We seek the pressure at which the volume per atom of Co3IrMo4 (Pmm2) reaches 13.280 Å³ within 0.020 Å³, using calculations with PET-OMat-S in UPET 0.3.1. Computations were restricted to 0, 2, 4 and 6 GPa.

Starting at 0 GPa, the result is 13.490 Å³. The value so far is too high. Since pressure lowers the volume per atom, the next setting is 2 GPa, which gives 13.386 Å³. From a straight line through the last two results, the target lies at about 4.0 GPa. We run at 4 GPa, the nearest setting available, and obtain 13.284 Å³. The target of 13.280 Å³ is thus met within tolerance, after three runs.